InAg (C2/m): determination of the biaxial strain in the (001) plane required for a specified volume per atom

At what biaxial strain in the (001) plane does InAg (C2/m) have a volume per atom of 21.782 Å³, within 0.050 Å³? This is determined by calculation, using r2SCAN in VASP. Only the settings -1.5, 0, +1.5 and +3 % are available for calculation.

The first run, at +1.5 %, gives 21.496 Å³.

It is known that stretching a crystal usually gives it more volume. As the present value is too low, the next run uses +3 %, which returns 21.807 Å³. This is within tolerance of the target, so the search ends after two runs.